Which of 9 crystals that contain tantalum has a formation energy of -2.8367 eV/atom, within 0.1000 eV/atom? We calculate the formation energy one candidate at a time with PBEsol in the unnamed code. Each candidate's mean atomic mass is available beforehand:

| candidate | structure | mean atomic mass (u) |
|---|---|---|
| HfTa | Cm | 179.72 |
| TaW7 | Pm-3 | 183.48 |
| TaRe2 | CdI2 type | 184.46 |
| TaNbTe5Se3 | P1 | 114.88 |
| Ta5RuW4 | P4/mmm | 174.12 |
| LaTaO4 | C2/c | 63.98 |
| TaCrC2 | R-3m | 64.24 |
| TiTa3O8 | P2/m | 59.89 |
| Ta5NbFe7 | R3m | 106.81 |

For crystals that contain tantalum, earlier results link a higher mean atomic mass mostly to a higher formation energy. This guides the selection. The first candidate, TaRe2, gives -0.0425 eV/atom. To lower the result, the next candidate has a lower mean atomic mass: TaCrC2 at 64.24 u, yielding -0.2543 eV/atom. The result exceeds the target. Next is TiTa3O8, with a lower mean atomic mass of 59.89 u, which yields -2.7870 eV/atom. TiTa3O8 satisfies the target of -2.8367 eV/atom, giving -2.7870 eV/atom.